Target: a lattice parameter c of 17.89 Å for In2S3 (R-3c), within 0.05 Å, set by share of In replaced by Ga. Runs use PET-OMat-S in UPET. The choice of setting is restricted to 0, 25, 50, 75 and 100 %.

At 100 %, the first result is 16.79 Å. The first run used an extreme setting and gave a value that is too low, which leaves settings on one side only. The next is 75 %, giving 17.06 Å. Moving further in the same direction, a run at 50 % gives 17.30 Å. The last step went the right way but not far enough, so the next run is at 25 %, further on. It gives 17.58 Å. The last step fell short in the right direction, so 0 %, further on, comes next: 17.86 Å. This meets the target within the tolerance, and no further runs are needed.